Which number of layers gives AlCl3 (C2/m) a band gap of 7.544 eV, within 0.020 eV? This is found by calculation, with PBE0@PBE in GPAW 26.7.0. Geometries come from an earlier relaxation with r2SCAN+D3(BJ). The choice is restricted to 1, 2, 3 and 4 layers.

The first run, at 2 layers, gives 7.648 eV. Too high. The direction is not yet known, so a second run is made at 1 layer. It gives 7.860 eV. The step took the value further off. On the other side, at 4 layers, the result is 7.501 eV. The target lies between the results at 2 layers and 4 layers, so the next run is at 3 layers. It gives 7.549 eV. The result is within the tolerance. The search is complete after four runs.